To find which of 10 crystals of space group Cm has a minimum direct gap of 1.87 eV within 0.06 eV, I calculated the minimum direct gap for one candidate at a time with HSE06@PBE in GPAW. Before these calculations, the structures had been relaxed with a different method, PBE+D3(BJ).

The mean atomic mass is already known for every candidate, as listed below.

```
candidate    mean atomic mass (u)
Bi4Te3S3                      131
BiSb3Te3Se3                   119
Ga7InSe4S4                     65
Al6TeSe2S3                     45
Sn3Se2S4                       71
GaInSeS                        74
Bi2Sb2Te5Se                   138
CdSn5O6                        67
Ga8Se7S                        71
W3MoTe4Se4                    123
```

A rule of thumb from earlier work on crystals of space group Cm: where the mean atomic mass is higher, the minimum direct gap is mostly smaller. This guides the choice here.

The first candidate is Bi4Te3S3, and its minimum direct gap comes out at 0.72 eV.

The result is below the target, so I moved to a crystal with a lower mean atomic mass, namely GaInSeS (74 u). That gives 1.41 eV.

To bring the value up, the next candidate needs a lower mean atomic mass. That is Al6TeSe2S3, with 45 u, which gives 2.14 eV.

Drawing a straight line through the last two points, the target sits near a mean atomic mass of 56 u. The closest remaining crystal is Ga7InSe4S4, at 65 u, which gives 1.84 eV.

So this crystal is the one, found after four runs.